# The transverse speed of sound of crystals of space group Pm and the choice of a crystal

We now seek, among 14 crystals of space group Pm, a crystal with a transverse speed of sound of 2.8 km/s, allowing 0.1 km/s. The transverse speed of sound is obtained with SevenNet-l3i5 in SevenNet 0.13.0 for one candidate after another. Before any calculation, we have the mean atomic mass of each candidate, as listed below.

```
candidate      mean atomic mass (u)
Al2GaIn5Sb5P3                    87
AlGa3PN3                         39
Sc2AlGaN4                        30
Mg2ZnCdO4                        36
Al3In5Sb5P3                      85
Ta3Al3N8                         53
CoPdPt2Si4                       83
In2Ag2S3O                        70
Si5Sn3                           62
CoNiPt2Ge4                      100
Hf2NiPt5Si8                     101
PdPtSi                          110
Si8Ge3C5                         31
PdPt3Ge4                        123
```

The choice is guided by what earlier results show for crystals of space group Pm: a higher mean atomic mass usually comes with a lower transverse speed of sound.

Starting with Si5Sn3, we find a transverse speed of sound of 2.6 km/s. The result lies below the target. We therefore turn to a crystal with a lower mean atomic mass, namely Ta3Al3N8 (53 u), and obtain 2.5 km/s. With Ta3Al3N8 the value moved the wrong way. The mean atomic mass guides the search, but it does not decide everything, and we carry on. Since the value is too low, the next candidate is Mg2ZnCdO4, with a lower mean atomic mass of 36 u. Its result is 2.8 km/s. With this, the crystal that matches the target of 2.8 km/s has been found.